For LiGaMo2O8 (P-1), the biaxial strain in the (010) plane giving a density of 4.422 g/cm³ within 0.009 g/cm³ is sought by calculation (PET-MAD-S 1.6, UPET 0.3.1). Settings that can be run are limited to -3.6, -2.4, -1.2 and 0 %.

First run at 0 %: 4.237 g/cm³.

With the value too low, −2.4 % is taken next, since stretching a crystal usually lowers its density. Obtained: 4.362 g/cm³.

A linear estimate gives about −3.6 %. Run at −3.6 %, nearest possible: 4.426 g/cm³.

That meets the target 4.422 g/cm³ within tolerance. Search stopped after three runs.

The table gives every run in order of execution.

| strain (%) | density (g/cm³) |
|---|---|
| 0 | 4.237 |
| −2.4 | 4.362 |
| −3.6 | 4.426 |